The target is a maximum zone-centre phonon frequency without LO shift of 167.6 cm⁻¹ for ZnTe (wurtzite), within 0.4 cm⁻¹. The setting to vary is biaxial strain in the (11-20) plane. Each run uses HSE06 in the unnamed code. The settings at which a calculation may be performed are restricted to 0, +1, +2 and +3 %.

The first run is at +1 %. It gives 173.1 cm⁻¹. This is too high. One run does not show which way to go. So the second run is at +2 %. It gives 170.4 cm⁻¹.

The last two runs give a straight line. That line hits the target at roughly +3.0 %. So the next run is at +3 %. It yields 167.7 cm⁻¹. The value is close enough to the target. No further runs are needed.